# Searching crystals of space group P2 for a given formation energy

Target: a formation energy of -0.52 eV/atom, with a tolerance of 0.10 eV/atom, from a pool of 11 crystals of space group P2. We calculate candidates one by one with PBEsol in VASP. Here is the mean nearest-neighbour distance of each candidate, as found in earlier calculations.

```
candidate      mean nearest-neighbour distance (Å)
TaNbBi2O8                                   2.0026
Na6WSnO8                                    2.0910
Ta3Mo3C4N2                                  2.1898
ScCuW2O8                                    1.8987
HfNbV2O8                                    1.9491
ZrHfSiGeO8                                  1.7878
Ca2Ag3AuSi2S8                               2.3048
GeSn3Pb4                                    2.7917
ZrHfSi2O8                                   1.8165
MgHgW2O8                                    1.9018
Hf2TiVO8                                    1.9333
```

For crystals of space group P2, earlier results point to a pattern: when the mean nearest-neighbour distance is larger, the formation energy is mostly higher as well. We choose candidates with that in mind.

For Na6WSnO8, the first candidate, the formation energy is -1.91 eV/atom.

That is too low, so the next pick has a larger mean nearest-neighbour distance: Ta3Mo3C4N2, at 2.1898 Å. It gives -0.58 eV/atom.

This is the crystal we were after, found after two runs.